**The minimum direct gap of CdPtH6 (R-3) and the pressure that delivers it**

The question is simple: for which pressure does the minimum direct gap of CdPtH6 (R-3) come to 3.21 eV, within a margin of 0.01 eV? Calculations with HSE06@PBE in GPAW supply the answer. Each structure had first been relaxed with PBEsol, a separate method from that used for the calculations themselves. The choice is limited, as the calculations can be carried out only at 0, 1.5, 3 and 6 GPa.

Starting at 0 GPa, we obtain 3.29 eV. The search began at an extreme setting, and the result came out too high. That leaves settings on one side only. Trying 3 GPa next gives 3.15 eV. On a straight line through the last two points, the target falls at about 1.7 GPa. The closest setting we can use is 1.5 GPa, and it yields 3.21 eV. Close enough to the target of 3.21 eV, that result ends the search.